# Finding the pressure that gives SmO (rock salt) a chosen volume per atom

Which pressure gives SmO (rock salt) a volume per atom of 15.9 Å³, within 0.1 Å³? To find out, we calculate the volume per atom with LAK in VASP at several settings. The choice is restricted to 0, 3, 6 and 12 GPa, since these are the only settings at which a run can be made.

The first run, at 0 GPa, gives 16.7 Å³. So far the value is too high. Physics gives a clear hint here: pressure lowers the volume per atom. Following that hint, we move to 3 GPa and obtain 16.3 Å³. A straight line through the last two runs reaches the target at about 6.0 GPa. The nearest setting available is 6 GPa, which gives 15.9 Å³. The search is finished, since this value is close enough to 15.9 Å³. It took three runs.